Finding the biaxial strain in the (001) plane that sets the density of Cs2ZrI6 (Fm-3m)

For Cs2ZrI6 (Fm-3m), the biaxial strain in the (001) plane is changed until the density is 4.890 g/cm³, within 0.008 g/cm³. All runs are done with PBEsol in Quantum ESPRESSO. Only the values -1.6, -0.8, 0, +0.8 and +1.6 % can be sampled in the calculations.

We start at 0 %. The result is 4.854 g/cm³. The last value was too low. It is known that stretching a crystal usually lowers its density. This points to -1.6 % as the next setting. The run gave 4.936 g/cm³. A linear estimate from the last two runs puts the target near -0.70 %. The closest setting is -0.8 %. It gives 4.894 g/cm³. This value is close enough to the target. The search is complete after three runs.